# Which of the crystals that contain aluminium comes closest to the wanted formation energy

This page tracks a search through 9 crystals that contain aluminium for a formation energy of -1.739 eV/atom within 0.060 eV/atom, with each candidate calculated separately in Quantum ESPRESSO at the PBEsol level.

The table below collects the mean nearest-neighbour distance for every candidate, taken from earlier calculations.

```
candidate,mean nearest-neighbour distance (Å)
AlGa3In2As6 (Cm),2.48
Al4Ni (I4/mmm),2.60
Al2GaAs2P (P3m1),2.41
InAlN2 (Cm),1.96
Al2GaInSe6 (Pm),2.40
AlCoO3 (R-3),1.86
YSc2Al2N5 (R3m),2.18
AlFe3O6 (R3),1.89
Ta5Al2C3 (R-3m),2.31
```

Among crystals that contain aluminium, a larger mean nearest-neighbour distance has mostly gone together with a higher formation energy in earlier results. We use this to choose the next candidate. For Ta5Al2C3, the first candidate, the calculation yields -0.620 eV/atom. The target lies below this value. The next crystal should have a smaller mean nearest-neighbour distance, and AlCoO3, at 1.86 Å, is chosen. Its result is -2.024 eV/atom. The linear estimate from the last two results is a mean nearest-neighbour distance of about 1.95 Å, so we take InAlN2, whose mean nearest-neighbour distance of 1.96 Å is nearest among those left. It gives -0.700 eV/atom. A linear estimate based on the last two results points to a mean nearest-neighbour distance of about 1.88 Å. Among the candidates still open, AlFe3O6 (1.89 Å) is nearest, giving -1.752 eV/atom. That matches the target of -1.739 eV/atom closely enough, and this crystal is the one the search was after.